The target is a mean nearest-neighbour distance of 2.7543 Å for CaZn2Sb2 (P-3m1), with a tolerance of 0.0040 Å, and the setting to be varied is the pressure. The calculations are done with PBE in GPAW 26.7.0. For this question, the available settings are 0, 2, 4 and 6 GPa. Runs at any setting in between cannot be made.

Starting at 0 GPa, the calculation returns 2.8170 Å. So far the value is too high. Since pressure usually brings the atoms closer together, the next setting should lie on the side that corrects this, and 2 GPa was chosen. It gave 2.7843 Å. Drawing a straight line through the last two runs places the target near 3.8 GPa. The closest setting that can be used is 4 GPa, and there the result is 2.7568 Å. This is within the tolerance, and the search ends here after three runs.